**The volume per atom of crystals that contain hafnium and the choice of a crystal**

Which of 10 crystals that contain hafnium reaches a volume per atom of 18.46 Å³, within 0.40 Å³? Each candidate is calculated in turn with PBE in VASP. The table gives the known mean atomic mass of each candidate.

| candidate | structure | mean atomic mass (u) |
|---|---|---|
| Li3Hf3Pb | P6mm | 109.1 |
| HfGe | CsCl type | 125.6 |
| Hf2RuGe3 | P-4m2 | 112.7 |
| HfMo3Si3 | Pm-3m | 78.7 |
| Hf2H5 | Immm | 51.7 |
| HfC | P6_3/mmc | 95.3 |
| HfBr | Cmmm | 129.2 |
| HfPb3I3 | Pm-3m | 168.7 |
| Hf3AlN4 | Cmmm | 77.3 |
| HfSnO4 | P-4m2 | 60.2 |

The choice is guided by earlier results for crystals that contain hafnium, in which the volume per atom is mostly larger where the mean atomic mass is higher.

First, HfSnO4 is calculated, giving 11.62 Å³.

The result is too low, which points to a higher mean atomic mass. The next candidate is therefore HfC, with a mean atomic mass of 95.3 u, and it gives 14.86 Å³.

A straight line through the two latest results suggests a mean atomic mass near 134.3 u. The remaining crystal closest to it is HfBr (129.2 u), with a result of 22.50 Å³.

Drawn through the last two results, a straight line meets the target at a mean atomic mass of about 111.3 u. Nearest among those left is Hf2RuGe3, at 112.7 u. It yields 18.49 Å³.

The crystal sought is thus found, its value meeting the target of 18.46 Å³ within the tolerance.